Using PBEsol in VASP, I looked for the pressure that brings the lattice parameter a of TiAl2CoNi2 (Amm2) to 4.0021 Å, to within 0.0030 Å. I should say that runs are possible at 0, 4, 8 and 12 GPa and at nothing in between.

I started at 0 GPa, which gave 4.0478 Å. Up to now the value is too high. It is known that pressure usually shortens the lattice parameters. Following that, the search moves on to 4 GPa, where the result is 4.0237 Å. Drawing a straight line through the last two results puts the target at roughly 7.6 GPa. The closest setting I could use was 8 GPa, and it gave 4.0016 Å. This result is close enough to 4.0021 Å, so no further runs are needed. The search took three runs in total.